The task is to locate the pressure at which TiReSeS3 (P3m1) reaches a density of states near the Fermi level of 0.74 states/eV per atom, with a tolerance of 0.01 states/eV per atom. Calculations were done with rev-vdW-DF2 in VASP 6.6.1. The crystal structures had been relaxed with PBE+D3(BJ) before these calculations. Only the following settings can be checked: 0, 1.5, 3 and 6 GPa.

A first calculation at 0 GPa returns 0.65 states/eV per atom. The first run used the setting at one end of the range, and its value came out too low. Only settings on one side remain, so 1.5 GPa is next. It gives 0.68 states/eV per atom. The last step went the right way but not far enough, so 3 GPa, further on, is next. It gives 0.71 states/eV per atom. The trend is right but the step was too small, so 6 GPa was tried next, giving 0.75 states/eV per atom. Since this is within tolerance, the search ends after four runs.